Calculations with PBEsol in VASP were used to find the pressure at which SrLi2SiO4 (P3_121) attains a minimum direct gap of 5.11 eV, within 0.02 eV. Runs are restricted to the settings 0, 5, 10 and 15 GPa.

The first run, at 0 GPa, gave 4.91 eV.

Since the first run, at the outermost setting, gave too low a value, only one direction was left open. Accordingly, 10 GPa was examined next, and 5.26 eV was obtained.

According to a straight line through the two latest results, the target lies at about 5.7 GPa. At 5 GPa, the nearest possible setting, 5.11 eV was obtained.

The value agrees with the target of 5.11 eV within the tolerance, and the search was therefore stopped after three runs.